The biaxial strain in the (001) plane at which Nb3AsP2 (C2) reaches a target in-plane stress

At which biaxial strain in the (001) plane does the in-plane stress of Nb3AsP2 (C2) come to −3.414 GPa, within 0.600 GPa? We determine this with PET-OMAD-S in UPET 0.3.1. Calculations are possible at -1.6, -0.8, +0.8 and +1.6 % and at no intermediate or further settings.

A first calculation at +1.6 % gives 5.517 GPa. The value so far is too high. Since more stretching needs more tensile stress, the next run moves to +0.8 %, which gives 2.883 GPa. The last two runs, joined by a straight line, point to about −1.11 %. At −0.8 %, the nearest available setting, the result is −3.176 GPa. The value falls within the tolerance, and the search concludes here.